For Sc2Ge2Te3S2 (Cm), we look for the pressure that brings the density to 5.071 g/cm³, allowing a deviation of 0.030 g/cm³, and we do so by running PBE calculations in VASP 6.6.1. Here the choice is limited: a run can be performed at 0, 1.5, 3 and 6 GPa, and at no other setting.

The search opens with a run at 0 GPa, which gives 4.748 g/cm³. We know that pressure raises the density. With the current value too low, this points us toward 3 GPa, and the run there gives 5.072 g/cm³. The result therefore lies close enough to the target of 5.071 g/cm³, and we stop after two runs.